The task: find the strain along [0001] under uniaxial stress at which the uniaxial stress of Lu (hcp) comes to -1.861 GPa, within 0.200 GPa. The runs use PBEsol in the unnamed plane-wave code. Each run must use one of the listed settings. These are -2, -1, +1 and +2 %.

Run one is at +1 %. It yields 0.939 GPa. Here the result is too high. It is known that more stretching needs more tensile stress. Following this, we try -2 %. It yields -1.988 GPa.

The result matches -1.861 GPa within the tolerance. We stop here. Interpolating between the runs, the value would be exactly -1.861 GPa near -1.87 %.